At which pressure does the Fermi velocity of Ga2TeS (P4/mmm) reach 9.412 ×10⁵ m/s, within 0.007 ×10⁵ m/s? r2SCAN calculations in VASP answer this. The set of possible settings consists of 0, 1, 2, 3 and 4 GPa and nothing in between.

We begin with 0 GPa. The result is 9.318 ×10⁵ m/s. The run at the extreme setting returns a value below the target. This leaves settings on one side only, and the next candidate there is 1 GPa. It yields 9.368 ×10⁵ m/s. Through the last two results, a straight line hits the target near 1.9 GPa. At 2 GPa, the nearest setting we can use, we get 9.409 ×10⁵ m/s. The result meets the target 9.412 ×10⁵ m/s within the tolerance, and we stop here after three runs.